### Li2TaNbO6 (R3): adjusting pressure to reach a set band gap

The band gap of Li2TaNbO6 (R3) should come to 3.51 eV, within 0.01 eV. The pressure that achieves this is sought with LDA in SIESTA. The available settings are 0, 1.5, 3, 4.5 and 6 GPa, and nothing in between can be run.

At 0 GPa, the first result is 3.39 eV. Run one took an extreme setting and fell short. Settings on one side are all that is left. Trying 3 GPa gives 3.47 eV. By a linear estimate, the target lies near 4.5 GPa. The next run uses the nearest setting, 4.5 GPa, and returns 3.51 eV. Here the search ends, since the result is within the tolerance.